Calculations with PBE, performed in the unnamed code, are used to locate the strain along [100] under uniaxial stress at which TiAl2 (Cmmm) has a maximum zone-centre phonon frequency without LO shift of 355.33 cm⁻¹, within 1.00 cm⁻¹. Within this study, a crystal can be computed at -2.4, -1.2, 0, +1.2 and +2.4 % only.

An initial run is made at -1.2 %, and it gives 352.27 cm⁻¹. The value falls short of the target. Since one point alone gives no direction, a further run follows at +1.2 %, yielding 346.66 cm⁻¹. Drawing a straight line through the last two points places the target near -2.5 %. The run is made at -2.4 %, the nearest possible setting, and returns 357.53 cm⁻¹. The search ended without a match. The target of 355.33 cm⁻¹ falls between the results for the adjacent settings -2.4 % and -1.2 %, but both miss it by more than the tolerance allows. The nearest result came from -2.4 %, with 357.53 cm⁻¹. Interpolating linearly between the two suggests the target would be reached at about -1.9 %.